Among 13 crystals of space group P-4m2 that contain antimony, a crystal is sought whose maximum zone-centre phonon frequency without LO shift equals 154 cm⁻¹ to within 10 cm⁻¹. Candidates are calculated one after the other with PBEsol in VASP. The following table lists the mean nearest-neighbour distance of the candidates, taken from earlier calculations.

```
candidate    mean nearest-neighbour distance (Å)
In4Sb3P                                   2.7328
Al2Ga2Sb3P                                2.5665
InBiSb2                                   2.8933
Al2Ga2Sb3N                                2.4488
In4Sb3N                                   2.6061
AlInSbP                                   2.5412
Al3InSb2As2                               2.5755
GaBSb2                                    2.4046
LiIn3Sb2Te2                               2.7751
AlGa3Sb2As2                               2.5417
AlInSbN                                   2.2334
Al2Ga2Sb3As                               2.5972
BSbN2                                     1.7839
```

Within crystals of space group P-4m2 that contain antimony, earlier results show a lower maximum zone-centre phonon frequency without LO shift mostly accompanying a larger mean nearest-neighbour distance, which guides the selection.

The search begins with GaBSb2, which gives 515 cm⁻¹.

With the value too high, InBiSb2 is chosen next for its larger mean nearest-neighbour distance of 2.8933 Å. Its result is 156 cm⁻¹.

InBiSb2 meets the target with 156 cm⁻¹, after two runs.